The pressure at which LaC2 (I4/mmm) attains a specified mean nearest-neighbour distance

The aim is to find the pressure at which LaC2 (I4/mmm) attains a mean nearest-neighbour distance of 1.704 Å (tolerance 0.001 Å). Calculations with LDA in CP2K are used to answer this. Results can be obtained at 0, 2.5, 5, 7.5 and 10 GPa. Intermediate or additional settings are not available.

The first run, at 0 GPa, gives 1.724 Å.

At this stage the result is too high. It is known that pressure usually brings the atoms closer together. The search therefore moves to 5 GPa, where the value is 1.713 Å.

From the last two runs, a linear estimate puts the target at approximately 9.1 GPa. The nearest setting that can be used is 10 GPa, which gives 1.704 Å.

This meets the target within the tolerance. The search concludes after three runs.